### Selecting a crystal by maximum zone-centre phonon frequency without LO shift from crystals of three elements

Which of 15 crystals of three elements has a maximum zone-centre phonon frequency without LO shift of 296 cm⁻¹, within 20 cm⁻¹? The maximum zone-centre phonon frequency without LO shift is calculated with SevenNet-0 in SevenNet 0.13.0, one candidate at a time.

Each candidate's volume per atom, as found in earlier calculations, appears in the table below.

| candidate | volume per atom (Å³) |
|---|---|
| ScV4N5 (P4/mmm) | 15.4 |
| LiNi6P4 (P-6m2) | 11.8 |
| Nb4Co7Ge6 (Im-3m) | 13.5 |
| Zr3PtSi4 (Pm) | 17.4 |
| La3LuO6 (R-3) | 17.3 |
| Pd4SiGe (P-6m2) | 14.8 |
| FeNiTe2 (P-3m1) | 18.2 |
| KInPt (half-Heusler) | 27.9 |
| Fe2PdPt (C2/m) | 13.9 |
| CsTaTe3 (P6_3/mmc) | 38.8 |
| Hf3WO8 (P-4m2) | 11.1 |
| GaInSe3 (R3c) | 25.6 |
| FeCo2Ni (P4mm) | 10.8 |
| AlAuPd6 (P4/mmm) | 15.6 |
| CsLaCl4 (R-3m) | 34.6 |

Earlier results for crystals of three elements show that those with a larger volume per atom mostly have a lower maximum zone-centre phonon frequency without LO shift. This guides the choice among the candidates.

1. For the first candidate, FeNiTe2, the maximum zone-centre phonon frequency without LO shift comes out as 150 cm⁻¹.
2. Since the value lies below the target, FeCo2Ni is chosen next for its smaller volume per atom of 10.8 Å³. It yields 285 cm⁻¹.

Its result meets the target of 296 cm⁻¹ within the tolerance, and the search among the crystals ends.